Screening films that contain platinum for their density of states near the Fermi level

Which of 12 films that contain platinum has a density of states near the Fermi level of 0.764 states/eV per atom, within 0.020 states/eV per atom? To find out, the density of states near the Fermi level is calculated with r2SCAN in the unnamed plane-wave code for one candidate at a time. Earlier calculations provide the mean nearest-neighbour distance of every candidate. These values are collected in the following table.

```
candidate,crystal structure,film,mean nearest-neighbour distance (Å)
NiPt5SiGe3(010),Amm2,6.9 Å,2.4057
PdPtGe2(010),–,"7 Å, Pd at the surface",2.4701
Al2NiPt(100),I4/mmm,8.3 Å,2.4856
MnPt3(111),Cu3Au type,11.3 Å,2.7336
Co3Ni2Pt(001),I4_1/amd,10.5 Å,2.4860
Ta8Pt(100),I4/mmm,19.2 Å,2.8007
Y2ZnPt(110),P4/mmm,12.6 Å,2.9434
Ni2Pd3PtSi3(010),Amm2,21.1 Å,2.3466
PtRu3(100),Imm2,8.1 Å,2.5758
Pt2Sn3(0001),P6_3/mmc,13.0 Å,2.7285
NiPtSi2(010),Pmc2_1,22.9 Å,2.3153
Pt3W(100),I4/mmm,7.8 Å,2.6293
```

We know from earlier results that, within films that contain platinum, a larger mean nearest-neighbour distance usually comes with a higher density of states near the Fermi level, and we let this guide the choice. The first candidate is Ni2Pd3PtSi3(010). Its density of states near the Fermi level is 0.241 states/eV per atom. To raise the value, the next candidate is Pt3W(100), with a larger mean nearest-neighbour distance, namely 2.6293 Å. Its result is 0.541 states/eV per atom. The linear estimate from the last two results is a mean nearest-neighbour distance of about 2.8394 Å. Among the remaining crystals, Ta8Pt(100), with 2.8007 Å, is nearest, and its value is 0.821 states/eV per atom. A linear estimate based on the last two points places the target at a mean nearest-neighbour distance of roughly 2.7658 Å. We therefore calculate MnPt3(111), whose mean nearest-neighbour distance of 2.7336 Å is closest, and obtain 0.761 states/eV per atom. This crystal therefore meets the target of 0.764 states/eV per atom within the tolerance, and the search ends after four runs.